### The pressure at which Sr2HfTiO6 (P4/mmm) reaches a target lattice parameter a

For Sr2HfTiO6 (P4/mmm), we search for the pressure that gives a lattice parameter a of 3.9890 Å within 0.0040 Å. The calculations use MACE-MPA-0 in MACE 0.3.16. Calculations are possible at 0, 2.5, 5 and 10 GPa and at no intermediate or further settings.

A first calculation at 0 GPa gives 4.0592 Å. The value so far is too high. Since pressure usually shortens the lattice parameters, the next run moves to 5 GPa, which gives 4.0208 Å. From a linear estimate through the last two runs, the target lies at about 9.1 GPa. The closest setting we can use is 10 GPa, which gives 3.9870 Å. This is close enough to the target of 3.9890 Å, which ends the search after three runs.